At which pressure does the density of BeAl (WC type) reach 2.42 g/cm³, within 0.01 g/cm³? We answer this with a series of SevenNet-0 calculations in SevenNet. Because the runs could be performed only at 0, 4, 8, 12 and 16 GPa, the search for the wanted value is restricted to these settings.

At 0 GPa, the initial run gives 2.35 g/cm³. The value so far was too low. Because pressure raises the density, the next run used 8 GPa, which gave 2.48 g/cm³. Following a linear estimate of about 4.3 GPa from the last two runs, we take the closest available setting, 4 GPa, which gives 2.42 g/cm³. The value is therefore acceptable, and the search concludes after three runs in total.

All of these runs are collected in the following table in the order in which they were carried out.

```
pressure (GPa)  density (g/cm³)
0                          2.35
8                          2.48
4                          2.42
```